Using PET-MAD-S 1.6 in UPET, we look for the pressure at which the lattice parameter a of ZrSi2PbO8 (Pmmm) equals 2.9927 Å to within 0.0010 Å. Only the settings 0, 2.5, 5, 7.5 and 10 GPa can be computed, and the search is restricted to these values.

The search begins at 0 GPa, with a result of 2.9973 Å. The result so far is too high, and pressure usually shortens the lattice parameters. On that basis the search continues with 5 GPa, which returns 2.9879 Å.

Following a straight line through the last two runs leads to roughly 2.4 GPa. The closest available setting, 2.5 GPa, yields 2.9927 Å. The result lies within the tolerance, which completes the search after three runs.